Runs with PET-MAD-S 1.6 in UPET are used to determine the share of As replaced by P at which CaAgAs (P-62m) has a formation energy of -0.894 eV/atom, within 0.002 eV/atom. Runs can be carried out at 0, 33.3, 66.7 and 100 %, and nowhere in between.

A first run at 100 % yields -0.880 eV/atom. A value above the target from the first run, taken at an end of the range, leaves only one direction open. Next in that direction is 66.7 %, with a result of -0.884 eV/atom. The change was in the right direction but insufficient. At 0 %, further along, the result is -0.901 eV/atom. A linear estimate from the last two runs puts the target at roughly 27 %. The closest setting available is 33.3 %, and it gives -0.889 eV/atom. No setting meets the tolerance. The target of -0.894 eV/atom lies between the results for the neighbouring settings 0 % and 33.3 %, but neither is close enough. The nearer is 33.3 %, with -0.889 eV/atom, and a straight line between the two results reaches the target at about 19 %.